Which of 12 crystals of space group R3m has a refractive index of 2.50, within 0.04? The refractive index is calculated for one candidate at a time with PBEsol in the unnamed code. The band gap of each candidate is known from earlier calculations and is listed below.

```
candidate   band gap (eV)
Al7As6P               1.3
Ge2SiN4               1.9
Al4CdAs4S             1.5
Na3TaSe3S             2.8
TaCu3Se3S             1.6
Al3In2AsP4            1.3
SnPbO3                1.2
KNaNb2O6              2.2
CsKNb2O6              2.6
ZnBe3SeS3             1.4
CsGeCl3               1.3
VGa3O7                3.4
```

Previous calculations on crystals of space group R3m show that a lower refractive index is mostly found together with a larger band gap. The next candidate is chosen with this in mind.

For the first candidate, Al7As6P, the refractive index comes out as 3.05.

The result is too high, so a crystal with a larger band gap is taken next: KNaNb2O6, with a band gap of 2.2 eV. It gives 2.33.

A straight line through the last two results puts the target at a band gap of about 2.0 eV. Of the remaining candidates, Ge2SiN4 comes closest (1.9 eV), and it gives 2.52.

With this result inside the tolerance, the crystal is identified and the search stops.